Among 8 crystals that contain germanium, one with a maximum zone-centre phonon frequency without LO shift of 565.0 cm⁻¹ within 20.0 cm⁻¹ is sought. Candidates are calculated one after another using LAK in VASP.

Earlier calculations give the mean nearest-neighbour distance of each candidate, as listed in the following table.

```
candidate     structure  mean nearest-neighbour distance (Å)
HfNiGe     half-Heusler                               2.5463
MgGeN2             P3m1                               1.8919
SiGe               R-3m                               2.4175
SiGe        zinc blende                               2.4322
SiGeSn2            P3m1                               2.6645
TiPtGe     half-Heusler                               2.5983
Zr3GeO8           P-43m                               1.9814
HfSi2GeO8          Immm                               1.8292
```

The choice of candidates rests on a trend seen in earlier results for crystals that contain germanium, where a larger mean nearest-neighbour distance mostly comes with a lower maximum zone-centre phonon frequency without LO shift.

SiGeSn2 is taken first and gives 336.4 cm⁻¹. As the result falls short of the target, the next candidate has a smaller mean nearest-neighbour distance. This is SiGe (R-3m), at 2.4175 Å, which gives 485.6 cm⁻¹. This is too low, so a crystal with a smaller mean nearest-neighbour distance is taken next: Zr3GeO8, whose mean nearest-neighbour distance is 1.9814 Å. It gives 762.6 cm⁻¹. The search ended without a match. The results so far and the rule that guided the search place the wanted crystal at a mean nearest-neighbour distance between 1.9814 Å and 2.4175 Å, but none of the untried candidates lies in that range. The closest result was that of SiGe (R-3m), at 485.6 cm⁻¹.